The question is at which shear strain between [100] and [001] the minimum direct gap of SiO2 (I-42d) reaches 10.190 eV, within 0.010 eV. Calculations with GLLB-SC in GPAW 26.7.0 provide the answer. The underlying structures are those obtained from an earlier relaxation with HSE06. Calculations are available only at 0, +2.25, +4.5 and +6.75 %, so the search is confined to these settings.

The search begins at +2.25 %, where the value is 10.271 eV. The value is too high, but the direction of the required change is not yet known. A calculation at 0 % gives 10.305 eV. A straight line through the last two results reaches the target at about +7.6 %. The nearest available setting is +6.75 %, which gives 10.112 eV. A linear estimate based on the two most recent runs places the target near +4.0 %, so the next calculation is made at +4.5 %, the closest available setting. It yields 10.193 eV. That result falls within the tolerance, which brought the search to an end.